# Screening crystals with the fluorite structure by Grüneisen parameter

Among 8 crystals with the fluorite structure, the target is a Grüneisen parameter of 2.04 to within 0.01. Calculations use PET-OMAD-S in UPET 0.3.1 and treat one candidate at a time. The candidates and their Debye temperatures, as obtained in earlier calculations, are as follows.

| candidate | elastic Debye temperature (K) |
|---|---|
| PdGe2 | 122.5 |
| CaCl2 | 278.4 |
| PtSi2 | 220.8 |
| NiSi2 | 453.3 |
| BaCl2 | 164.6 |
| BaF2 | 262.1 |
| CaF2 | 511.4 |
| SiPb2 | 88.5 |

Earlier results show a trend for crystals with the fluorite structure. Those whose Debye temperature is higher mostly have a smaller Grüneisen parameter, and this guides the selection.

1. For CaF2, the first candidate, the Grüneisen parameter comes out at 1.77.
2. The result falls short of the target. Moving to a lower Debye temperature, we take CaCl2 (278.4 K), which gives 2.12.
3. That is too high, so a crystal with a higher Debye temperature comes next: NiSi2, with a Debye temperature of 453.3 K. It gives 1.95.

Based on the results so far and the search rule, the wanted crystal should have a Debye temperature between 278.4 K and 453.3 K. None of the untried candidates lies in this range. The closest result was that of CaCl2, at 2.12.